Screening crystals of space group I4/mcm to match a target density

In this example we had 11 crystals of space group I4/mcm and wanted to find one with a density of 7.934 g/cm³, within 0.300 g/cm³. We calculated the density with revTPSS in VASP, one candidate at a time. The table below lists the mean atomic mass of each candidate, which was already known before the search.

```
candidate  mean atomic mass (u)
Ti2Rh                      66.2
TaV4Si3                    58.6
GaTlSe2                   108.0
Hf2Rh                     153.3
RhPb2                     172.4
TiV4Si3                    42.0
InTlSe2                   119.3
Zr2Rh                      95.1
MnSi2                      37.0
SrTiO3                     36.7
MnGe2                      66.7
```

Among crystals of space group I4/mcm, a higher mean atomic mass had mostly gone together with a higher density in earlier results. This pattern helped us decide which candidate to try.

We started with TiV4Si3. Its density was 5.339 g/cm³.

Too low. We moved to a crystal with a higher mean atomic mass and chose Zr2Rh, at 95.1 u. Its result was 8.139 g/cm³.

The value lay within the tolerance, so this crystal was the one, and the search was complete after two runs.